The question is which of 8 crystals that contain calcium has a maximum zone-centre phonon frequency without LO shift of 803.4 cm⁻¹, within 30.0 cm⁻¹. The maximum zone-centre phonon frequency without LO shift is calculated for one candidate at a time with PBE in VASP 6.6.1. The table below lists one value per candidate. That value is the volume per atom, taken from earlier calculations.

```
candidate          structure  volume per atom (Å³)
Ca2ZrHfO6              Fm-3m                 13.97
CaCd2Sb2               P-3m1                 29.53
Ca2ScNbO6             P4/mmm                 13.16
CsCaCl3     cubic perovskite                 32.65
CaZrO3      cubic perovskite                 14.17
Ba3CaNb2O9             P-3m1                 15.05
CaCrO4              I4_1/amd                 14.16
CaLu2S4               spinel                 25.95
```

For crystals that contain calcium, the volume per atom and the maximum zone-centre phonon frequency without LO shift tend to move in opposite directions. A larger volume per atom usually means a lower maximum zone-centre phonon frequency without LO shift. The search uses this pattern.

First, CsCaCl3 is calculated. It gives 239.0 cm⁻¹. A result that is too low calls for a smaller volume per atom. The candidate Ba3CaNb2O9 has 15.05 Å³. It yields 789.7 cm⁻¹. This is the crystal sought. The search stops after two runs.